At which share of Ni replaced by Cu does CoNi6Pt (P4/mmm) have a net spin moment per atom of 0.167 μB? Tolerance 0.020 μB. Runs use PBE in VASP. We can compute at 0, 16.7, 66.7, 91.7 and 100 % and at no other settings.

Initial setting 91.7 %. Got 0.236 μB. Too high. Probe at 16.7 % to find the direction. It gives 0.633 μB. Wrong direction. Next: 100 %, on the other side. It gives 0.179 μB. That is within the tolerance. We stop here.